Target: an effective electron mass of 0.990 mₑ, within 0.030 mₑ, among 11 crystals that contain germanium. Candidates are computed in turn with LDA in GPAW. Structures come from an earlier relaxation with rev-vdW-DF2. Earlier calculations give the band gap of each candidate:

| candidate | band gap (eV) |
|---|---|
| GeF2 (P2_12_12_1) | 3.917 |
| Ge3SnSe4 (Pm) | 0.528 |
| Y2Ge2Te5 (P-3m1) | 0.864 |
| Ge3SnO4 (Pm) | 0.940 |
| GeBiSbTe4 (P2_1/m) | 0.373 |
| Ge8TeSe5S2 (Pm) | 0.577 |
| Ge8Te2Se3S3 (Pm) | 0.309 |
| GePbPBr (Pmn2_1) | 0.398 |
| Ge4Se3S (Cc) | 0.682 |
| GeSiO3 (R-3) | 2.762 |
| GeF2 (Pnma) | 3.976 |

For crystals that contain germanium, earlier results suggest that the effective electron mass is mostly larger where the band gap is larger, so the choice follows the band gap.

1. First up is Ge3SnSe4, at 0.214 mₑ.
2. Since the result falls short of the target, the next candidate is chosen with a larger band gap. This is GeF2 (Pnma), with a band gap of 3.976 eV, and its calculation yields 0.989 mₑ.

This crystal fits the target, so the search stops here.